Screening films that contain selenium by ionisation energy

We have 9 films that contain selenium and want one whose ionisation energy is 5.13 eV, give or take 0.07 eV. We calculate the ionisation energy for one candidate after another with HSE06 in VASP 6.6.1. Before these calculations, we relax the crystal structures with a different method, PBE.

Here is the band gap for each candidate, taken from earlier calculations.

| candidate | crystal structure | film | band gap (eV) |
|---|---|---|---|
| Mg2GeSe3(11-20) | P-3m1 | 7.9 Å | 1.910 |
| Na2Au2TeSe(010) | Amm2 | 9.3 Å | 2.854 |
| HfSiSe(100) | P4/nmm | 3.6 Å | 0.465 |
| Mg2SeS(11-20) | P3m1 | 10.3 Å | 3.894 |
| Sb2Te2Se(010) | Pm | 10.5 Å | 0.578 |
| GeSe2(010) | Fdd2 | 22.1 Å | 1.979 |
| ZnHg2SeS2(11-20) | P3m1 | 6.2 Å | 1.997 |
| Si2SeC2O7(010) | – | 8 Å, Se at the surface | 3.578 |
| ZnHgTeSe(11-20) | R3m | 8.8 Å | 1.756 |

If we look at earlier results for films that contain selenium, a larger band gap mostly comes with a higher ionisation energy. We choose the next candidate with that in mind.

Our first calculation, for ZnHg2SeS2(11-20), gives an ionisation energy of 6.26 eV.

That is too high, so we pick a crystal with a smaller band gap: HfSiSe(100), at 0.465 eV, which gives 5.09 eV.

This crystal fits 5.13 eV, and the search ends here after two runs.